This search covers 15 crystals that contain gallium. The goal is a formation energy of -0.37 eV/atom, within 0.09 eV/atom. Candidates are calculated one at a time with PBE in ABINIT 10.8.3. For each candidate, the volume per atom is already known from previous calculations. The table collects them.

```json
[
  {"candidate": "GaSb", "structure": "WC type", "volume per atom (Å³)": 24.3},
  {"candidate": "Ti4ZnGaC2", "structure": "P-6m2", "volume per atom (Å³)": 13.9},
  {"candidate": "AlGaPN", "structure": "Pmm2", "volume per atom (Å³)": 15.5},
  {"candidate": "GaN", "structure": "wurtzite", "volume per atom (Å³)": 11.8},
  {"candidate": "GaCuS2", "structure": "R3m", "volume per atom (Å³)": 17.9},
  {"candidate": "VGaO4", "structure": "Cmmm", "volume per atom (Å³)": 10.2},
  {"candidate": "GaIn3O6", "structure": "R3", "volume per atom (Å³)": 12.4},
  {"candidate": "GaInAsN", "structure": "R3m", "volume per atom (Å³)": 19.7},
  {"candidate": "Ga2SbP", "structure": "P3m1", "volume per atom (Å³)": 25.3},
  {"candidate": "K4LiGaF8", "structure": "C2/m", "volume per atom (Å³)": 16.0},
  {"candidate": "Ga3Pt2", "structure": "P-3m1", "volume per atom (Å³)": 17.0},
  {"candidate": "LiGaO2", "structure": "P3m1", "volume per atom (Å³)": 11.2},
  {"candidate": "Ga4AsP3", "structure": "Cm", "volume per atom (Å³)": 21.6},
  {"candidate": "AlGaBi2", "structure": "P4/mmm", "volume per atom (Å³)": 26.0},
  {"candidate": "ScAlGaN3", "structure": "P3m1", "volume per atom (Å³)": 9.9}
]
```

Earlier data on crystals that contain gallium help here. In these, the formation energy is mostly higher where the volume per atom is larger. This tells us which candidate to try. We start with AlGaBi2. The result is 0.19 eV/atom. We are above the target. Next is Ga4AsP3, with a smaller volume per atom of 21.6 Å³. Its result is -0.40 eV/atom. The value agrees with -0.37 eV/atom within the tolerance. So this crystal is the one we wanted.